At what strain along [11-20] under uniaxial stress does the Fermi velocity of MoN (NiAs type) come to 6.926 ×10⁵ m/s, within 0.020 ×10⁵ m/s? Calculations with PBEsol in Quantum ESPRESSO 7.5 answer this. The available settings are limited to 0, +1.5, +3 and +4.5 %.

We start at 0 % and get 7.008 ×10⁵ m/s. The first run already used a setting at one end of the range, and its result came out too high. That leaves only the settings on one side, so the next run uses +3 %, which gives 6.821 ×10⁵ m/s. A linear estimate from the last two runs points to about +1.3 %. The nearest setting we can use is +1.5 %, and it gives 6.929 ×10⁵ m/s. The result falls within the tolerance, so the search is finished after three runs.